Locating a target value of volume per atom among crystals of the Cu3Au type that contain platinum

This section describes a search among 10 crystals of the Cu3Au type that contain platinum for a volume per atom of 14.68 Å³ (tolerance 0.09 Å³). Candidates were calculated sequentially with r2SCAN+rVV10 in VASP 6.6.1. The candidates and their known mean atomic mass are as follows.

| candidate | mean atomic mass (u) |
|---|---|
| CdPt3 | 174.41 |
| Ni3Pt | 92.79 |
| ZnPt3 | 162.66 |
| YPt3 | 168.54 |
| MnPt3 | 160.04 |
| Pt3Sn | 175.99 |
| VPt3 | 159.05 |
| NiPt3 | 160.98 |
| PtRu3 | 124.57 |
| InPt3 | 175.01 |

The choice of the next candidate draws on earlier results for crystals of the Cu3Au type that contain platinum, in which a higher mean atomic mass was mostly accompanied by a larger volume per atom. The first candidate is Pt3Sn, for which the volume per atom comes out at 16.18 Å³. Being above the target, this result points to a lower mean atomic mass. VPt3, with 159.05 u, was therefore calculated next and gives 14.74 Å³. This crystal is therefore the one sought, and the search ends here.